Selection of a crystal with a chosen electron affinity from films with (100) faces

Candidates from a set of 14 films with (100) faces are calculated in turn, with LDA in Quantum ESPRESSO 7.5, until one has an electron affinity within 0.090 eV of 3.764 eV.

Earlier calculations provide the following band gap for the candidates.

\begin{tabular}{lrrr}
\hline
candidate & crystal structure & film & band gap (eV) \\
\hline
Ga2InAs3(100) & Imm2 & 4.1 Å & 1.448 \\
P3N5(100) & Imm2 & 5.2 Å & 1.723 \\
Zr2Hf3O10(100) & – & 9 Å, Zr at the surface & 2.995 \\
In5SbAs2P2(100) & I-4m2 & 4.3 Å & 1.026 \\
Sc2SeS2(100) & I-4m2 & 7.6 Å & 0.454 \\
In3AsP2(100) & Imm2 & 4.2 Å & 1.547 \\
Zn4CdSe5(100) & I-4m2 & 4.0 Å & 2.030 \\
BeGaAgS3(100) & P-1 & 14.6 Å & 0.883 \\
Sr2HfTiO6(100) & I4/m & 8.3 Å & 3.052 \\
Si2GeSn(100) & Pmma & 4.0 Å, H-capped & 1.113 \\
SiGeO4(100) & Pmn2\_1 & 8.3 Å & 1.290 \\
Zr2TeSO2(100) & P2\_1 & 5.8 Å & 0.916 \\
PbClF(100) & P4/nmm & 6.0 Å & 3.086 \\
In3SbAsP(100) & Imm2 & 4.3 Å & 0.943 \\
\hline
\end{tabular}

The choice is guided by earlier results for films with (100) faces. In these, a larger band gap mostly accompanies a smaller electron affinity. Starting with Ga2InAs3(100), the result is 3.884 eV. The result exceeds the target. The next candidate should have a larger band gap, and In3AsP2(100), at 1.547 eV, is chosen. It yields 3.882 eV. The value lies above the target. Next comes P3N5(100), which has a larger band gap, namely 1.723 eV, and gives 5.224 eV. The rule of thumb fails for P3N5(100), whose result moved away from the target. The band gap is therefore only a partial guide, and the search continues. A value above the target calls for a larger band gap. The choice is Zr2Hf3O10(100), whose band gap is 2.995 eV, and its result is 2.310 eV. Since the value is too low, the search moves to a smaller band gap. Zn4CdSe5(100), with 2.030 eV, gives 3.743 eV. This crystal fulfils the condition. The search ends after five runs.